Our candidates are 9 crystals that contain aluminium. The goal is a mean nearest-neighbour distance of 2.2799 Å, within 0.0300 Å. Each calculation uses PBE in GPAW and covers one crystal. The mean atomic mass is already known for every candidate. Here it is:

```json
[
  {"candidate": "YAl3P3N", "structure": "Cm", "mean atomic mass (u)": 34.60},
  {"candidate": "VZn2Al", "structure": "P4/mmm", "mean atomic mass (u)": 52.17},
  {"candidate": "ScAl3Ga4S12", "structure": "R3", "mean atomic mass (u)": 39.48},
  {"candidate": "Ba2AlAsSe6", "structure": "P4/mmm", "mean atomic mass (u)": 85.04},
  {"candidate": "Li2Al2TeSe3", "structure": "C2", "mean atomic mass (u)": 54.04},
  {"candidate": "NbAl3", "structure": "I4/mmm", "mean atomic mass (u)": 43.46},
  {"candidate": "AlB3N4", "structure": "Amm2", "mean atomic mass (u)": 14.43},
  {"candidate": "Al3In", "structure": "P6_3/mmc", "mean atomic mass (u)": 48.94},
  {"candidate": "AlCuF4", "structure": "R-3m", "mean atomic mass (u)": 27.75}
]
```

Earlier results give us a rule of thumb for crystals that contain aluminium. When the mean atomic mass is higher, the mean nearest-neighbour distance is mostly larger too. This guides which candidate we try.

Our first calculation is for VZn2Al. It gives 2.6935 Å.

The result is too high. We move to a lower mean atomic mass and take YAl3P3N (34.60 u). It gives 2.1871 Å.

Using a straight line through the last two results, we aim for a mean atomic mass near 37.82 u. The best match left is ScAl3Ga4S12, at 39.48 u. It gives 2.4173 Å.

After three runs, the search stops here without a match. The results so far, read together with the rule that guided the search, put the wanted mean atomic mass between 34.60 u and 39.48 u. None of the untried candidates falls in that range. The closest result was for YAl3P3N, at 2.1871 Å.